The problem is to find which of 10 crystals that contain iodine has a density of 4.840 g/cm³, within 0.100 g/cm³. The density is calculated with PET-MAD-S 1.6 in UPET 0.3.1, for one candidate at a time. For all candidates, the mean atomic mass is known in advance. The values are as follows.

| candidate | mean atomic mass (u) |
|---|---|
| Cd2SbI (P4/mmm) | 118 |
| Ag2I3 (R-3c) | 119 |
| CaIF (P4/nmm) | 62 |
| KGeI3 (R3m) | 98 |
| ScP2S4I (P4/mmm) | 45 |
| ScSb2S4I (P4/mmm) | 68 |
| K2PtI6 (Fm-3m) | 115 |
| Ca2AsI (P3m1) | 70 |
| CsPbI3 (P4/mbm) | 144 |
| CsRbSnI5Cl (Imm2) | 112 |

For crystals that contain iodine, earlier results indicate that the density is mostly higher where the mean atomic mass is higher. The choice of candidate is guided accordingly.

The first calculation, for KGeI3, yields a density of 3.718 g/cm³. This is too low, so a crystal with a higher mean atomic mass is taken next: Ag2I3, with a mean atomic mass of 119 u. It gives 6.127 g/cm³. A straight line through the last two results puts the target at a mean atomic mass of about 108 u. Of the remaining candidates, CsRbSnI5Cl comes nearest (112 u), and it gives 4.375 g/cm³. A linear estimate from the last two results places the target near a mean atomic mass of 114 u. The closest remaining candidate is K2PtI6, with 115 u. It yields 4.845 g/cm³. This meets the requirement, and the search is complete after four runs.